### Setting the strain along [001] under uniaxial stress to reach a wanted density for ZrO2 (P4_2/nmc)

Let us find the strain along [001] under uniaxial stress at which ZrO2 (P4_2/nmc) reaches a density of 5.848 g/cm³, to within 0.010 g/cm³. We try settings one at a time, calculating each with MACE 0.3.16 at the MACE-MPA-0 level. For this exercise, a calculation can be done at -2.4, -1.2, 0, +1.2 and +2.4 %, but not in between or beyond these values.

Our first try is at 0 %, and it comes out at 5.799 g/cm³. With the result too low, we use a piece of physics: stretching a crystal usually lowers its density. That puts the next setting at -2.4 %, and the calculation gives 5.903 g/cm³. The last two runs define a straight line that meets the target at around -1.1 %. At -1.2 %, the closest setting, we get 5.851 g/cm³. The result falls within the tolerance, so the search is finished after three runs.